**Finding the biaxial strain in the (0001) plane at which Sc3Ga2InN6 (P3m1) has the desired band gap**

For Sc3Ga2InN6 (P3m1), the biaxial strain in the (0001) plane is sought at which the band gap equals 0.955 eV to within 0.020 eV. The calculations use WC in SIESTA 5.4.2. Before these calculations, the structures were relaxed with r2SCAN, which is not the method used here. The available settings are limited to -3.6, -2.4, -1.2 and 0 %, and no runs can be made at other values.

The first run, at -3.6 %, gives 0.661 eV. Since the first run was made at an extreme setting and returned a value that was too low, the search can continue in one direction only. The next run used -2.4 % and gave 0.814 eV. The last two runs, joined by a straight line, point to about -1.3 %. At -1.2 %, the nearest setting available, the result is 0.952 eV. The target is 0.955 eV, and this result falls within the tolerance. The search ends after three runs.